Searching sheets that contain sulfur for a wanted electron affinity

Problem: which of 12 sheets that contain sulfur has an electron affinity of 4.322 eV, to within 0.060 eV? We calculate the electron affinity with LDA in PySCF, one candidate at a time. Keep in mind that the geometries come from a PBEsol relaxation carried out beforehand.

Earlier calculations give the band gap of each candidate, as listed in the table below.

```
candidate  band gap (eV)
Pb4Se3S              1.1
NbReS4               1.4
HfSn3S8              0.7
NbReMo2S8            1.2
SnS2                 1.5
ZnBi2S4              1.1
ZrHfS4               1.0
SrBiS2F              0.7
WMo2S6               1.8
CdBi2S4              0.9
MnBi2S4              0.8
MoS2                 1.8
```

In earlier work on sheets that contain sulfur, crystals with a larger band gap mostly had a smaller electron affinity. We rely on this trend, within sheets that contain sulfur, to pick the next candidate. For CdBi2S4, the first crystal we calculate, the electron affinity is 5.624 eV. The value exceeds the target, so SnS2, with a larger band gap of 1.5 eV, comes next and gives 5.709 eV. The result for SnS2 moved away from the target, against the rule of thumb. So the band gap is not all that counts, and we continue the search. To lower the result, a candidate with a larger band gap was selected, namely WMo2S6 (1.8 eV). It gave 4.303 eV. This is the crystal that meets the target of 4.322 eV, so the search is complete.